The biaxial strain in the (001) plane is varied until the strain normal to the plane of HfTiW2O8 (Cmm2) comes to 0.9 %, within 0.2 %. The runs use revPBE in SIESTA 5.4.2. Runs can only be done at -1.5, -0.75, +0.75 and +1.5 %.

The first run, at +1.5 %, gives -1.5 %.

So far the result is too low. It is known that a crystal that is stretched in a plane usually gets thinner across it. This points to -0.75 % as the next setting, which gives 0.9 %.

This is within the tolerance. The search is complete.